Among crystals of space group P-6m2 that contain tellurium: which crystal has the density we need

Our candidates are 13 crystals of space group P-6m2 that contain tellurium. The goal is a density of 5.683 g/cm³, within 0.100 g/cm³. Each calculation uses PET-OMat-S in UPET and covers one crystal.

We do not need to calculate the mean atomic mass. It is known for all candidates:

\begin{tabular}{lr}
\hline
candidate & mean atomic mass (u) \\
\hline
MgCdTe2 & 98.0 \\
Mn2TeS & 67.4 \\
Mg4Te3Se & 69.9 \\
Y2MgTe4 & 101.8 \\
Zn2TeSe & 84.3 \\
La2MgP2Te & 81.9 \\
Mg2TeSe & 63.8 \\
Ca3SiTe & 55.2 \\
Ag6TeC & 98.4 \\
Na2LiCuTe2 & 61.9 \\
La2BeP2Te & 79.4 \\
Sc2BeP2Te & 48.1 \\
BaSrZr2Te6 & 117.3 \\
\hline
\end{tabular}

Among crystals of space group P-6m2 that contain tellurium, a higher mean atomic mass mostly goes with a higher density, according to earlier results. That helps us pick the next candidate. Our first calculation is for Sc2BeP2Te. It gives 3.298 g/cm³. This is too low, so we go to a crystal with a higher mean atomic mass. That is La2MgP2Te, with 81.9 u. Its result is 3.951 g/cm³. That is too low. So next we pick a crystal with a higher mean atomic mass: Y2MgTe4, at 101.8 u. It gives 4.139 g/cm³. We are below the target. So we look for a higher mean atomic mass. BaSrZr2Te6, at 117.3 u, gives 5.656 g/cm³. This is the crystal we were looking for.